At what thickness of a film with (100) faces does the band gap of NaGeNO (Pca2_1) reach 2.242 eV, to within 0.007 eV? This question is addressed here by calculations with PBEsol in Quantum ESPRESSO. The set of settings at which calculations were possible is limited to 5.6, 8.4, 11.2 and 14 Å.

At 5.6 Å, the initial run yields 2.210 eV.
A value that is too low at an extreme setting leaves only one direction open. Accordingly, 8.4 Å was examined next, and it gave 2.242 eV.
This lies within the tolerance around the target of 2.242 eV, and the search ends after two runs.